This part of the data set asks at which strain along [11-20] under uniaxial stress the uniaxial stress of ScIn3O6 (P-3m1) reaches -1.96 GPa, within 0.20 GPa. The answer comes from calculations with PBE in VASP 6.6.1. Within this data set, results can only be looked up at -1.6, -0.8, +0.8 and +1.6 %.

The first setting tried is +1.6 %, and the result is 1.82 GPa. We know that more stretching needs more tensile stress. With the value so far too high, the next run is placed at -0.8 %. It gives -0.95 GPa. Following a straight line through the two most recent runs, the target would be met at roughly -1.68 %. At -1.6 %, the nearest setting, the result is -1.93 GPa. This meets the target of -1.96 GPa within the tolerance. The search took three runs in total.

The following table gives each of these runs in turn, in the same order as they were carried out.

```
strain (%)  uniaxial stress (GPa)
1.6                          1.82
-0.8                        -0.95
-1.6                        -1.93
```